# GaInN2 (R-3m): determination of the strain along [0001] under uniaxial stress required for a specified mean nearest-neighbour distance

This memo sets out a search for the strain along [0001] under uniaxial stress giving GaInN2 (R-3m) a mean nearest-neighbour distance of 2.2024 Å within 0.0006 Å, using PBEsol calculations in VASP 6.6.1. For this study, calculations are possible at 0, +1, +2 and +3 % and at no other setting.

A first calculation at 0 % yields 2.1893 Å. With the current result too low, the search moves to +1 %, because stretching a crystal usually moves its atoms apart. The new value is 2.1933 Å. A straight line through the last two runs reaches the target at about +3.3 %. The nearest available setting is +3 %, which gives 2.2020 Å. The value falls within tolerance, which concludes the search after three runs.